### Tuning TiNb3CN3 (P4/mmm) to a chosen strain normal to the plane by varying the biaxial strain in the (001) plane

For TiNb3CN3 (P4/mmm), we look for the biaxial strain in the (001) plane at which the strain normal to the plane comes to -0.573 % within 0.100 %. All runs use PBEsol and are done in VASP 6.6.1. Runs can be done at -2, -1, +1 and +2 %, but not at any setting in between or beyond.

A first calculation at +2 % yields -1.055 %.

Physics helps here: a crystal that is stretched in a plane usually gets thinner across it. As the current value is too low, we move to +1 %. The result is -0.639 %. That is close enough to the target of -0.573 %, so the search ends after two runs.